### Finding the strain along [11-20] under uniaxial stress that gives Pb7Se3S4 (R-3m) a target mean nearest-neighbour distance

The task is to find the strain along [11-20] under uniaxial stress at which Pb7Se3S4 (R-3m) has a mean nearest-neighbour distance of 2.9673 Å, within 0.0009 Å. Calculations with PBEsol in Quantum ESPRESSO provide the answer. Only the settings -3, -2, -1 and 0 % are available for runs.

The search begins at 0 %, which gives 2.9792 Å. So far the result is too high. We know that stretching a crystal usually moves its atoms apart. This tells us which side to search, and the next run uses -2 %, which gives 2.9671 Å. This lies within the tolerance, so the search stops. Exactly 2.9673 Å corresponds to about -1.97 %, interpolated between the runs.